## Screening crystals of space group Cm by band gap

Question: which of 10 crystals of space group Cm has a band gap of 0.497 eV, within 0.020 eV? The band gap is calculated with PBEsol+D3 in GPAW 26.7.0, one candidate at a time. The crystal structures were relaxed beforehand with PBE+D3(BJ). Already known for every candidate is its mean atomic mass:

| candidate | mean atomic mass (u) |
|---|---|
| Bi2Sb2Te3Se3 | 128.12 |
| Se3S5 | 49.65 |
| In6Te2Se3S | 101.09 |
| In4TeSe2S | 97.11 |
| As4P3Br3 | 63.23 |
| SiGeP2 | 40.67 |
| InSb3Te5Se | 119.71 |
| InBi2SbTe6 | 142.01 |
| GaIn3Se4 | 91.26 |
| AlB3P2N2 | 18.67 |

For crystals of space group Cm, a higher mean atomic mass has mostly gone with a smaller band gap in earlier results, and the choice follows this.

The search starts with Se3S5, which gives 0.000 eV. To raise the result, the next crystal has a lower mean atomic mass: AlB3P2N2, 18.67 u, giving 1.482 eV. Linear estimate from the last two results: mean atomic mass about 39.26 u. The nearest remaining candidate, SiGeP2 at 40.67 u, gives 0.257 eV. After three runs, the search ends without a match. The results so far and the rule that guided the search put the wanted mean atomic mass between 18.67 u and 40.67 u, but no untried candidate falls in that range. The closest result was that of SiGeP2, at 0.257 eV.